We search for the shear strain between [110] and [001] that brings the Fermi velocity of V2CrFe (Heusler) to 3.358 ×10⁵ m/s, within 0.007 ×10⁵ m/s, using r2SCAN+rVV10 calculations in VASP. All structures had been relaxed with r2SCAN before these calculations. Calculations are available only at 0, +1.5, +3 and +4.5 %.

The run at 0 % comes first and gives 3.443 ×10⁵ m/s. With the value of the first run too high at the extreme setting, the search can proceed in one direction only. It continues with +1.5 %, giving 3.410 ×10⁵ m/s. A linear estimate from the last two runs gives about +3.9 %. The closest setting available is +4.5 %, which yields 3.305 ×10⁵ m/s. Fitting a straight line to the last two runs puts the target near +3.0 %. At +3 %, the nearest available setting, the result is 3.363 ×10⁵ m/s. This is within tolerance of the target, 3.358 ×10⁵ m/s, and the search ends after four runs.